The task is to find which of 9 crystals that contain aluminium has a shear modulus of 25 GPa, to within 3 GPa. We work through the candidates one by one. The calculations use PET-MAD-S 1.6 in UPET.

Earlier calculations give the mean nearest-neighbour distance for each candidate. They are listed in the table below.

```
candidate,mean nearest-neighbour distance (Å)
AlCu3 (Cu3Au type),2.578
TiAl2Rh (P-6m2),2.615
Al4SbAs2P (Pmm2),2.451
Al4Ga2AsN5 (Cm),1.952
AlIn2Sb2P (P3m1),2.646
AlWSe4 (C2/m),2.444
MgAl7 (R-3m),2.820
InAlN2 (R-3m),2.137
Al3GaPN3 (P1),1.962
```

For crystals that contain aluminium, earlier results show that the mean nearest-neighbour distance and the shear modulus mostly move in opposite ways. So a larger mean nearest-neighbour distance points to a lower shear modulus. I chose candidates with this in mind.

The first candidate is Al3GaPN3. Its shear modulus comes out as 88 GPa. This is too high. So we pick a crystal with a larger mean nearest-neighbour distance: Al4SbAs2P, with 2.451 Å. It gives 38 GPa. From the last two results, a straight line suggests a mean nearest-neighbour distance near 2.578 Å. We take AlCu3, whose mean nearest-neighbour distance is 2.578 Å. The result is 62 GPa. AlCu3 did not behave as expected. Its result is further from the target. This shows that mean nearest-neighbour distance is not the only factor. We keep searching. Since the result is too high, we look for a larger mean nearest-neighbour distance. AlIn2Sb2P has 2.646 Å. Its result is 23 GPa. That matches the target of 25 GPa within the tolerance. The search ends with this crystal.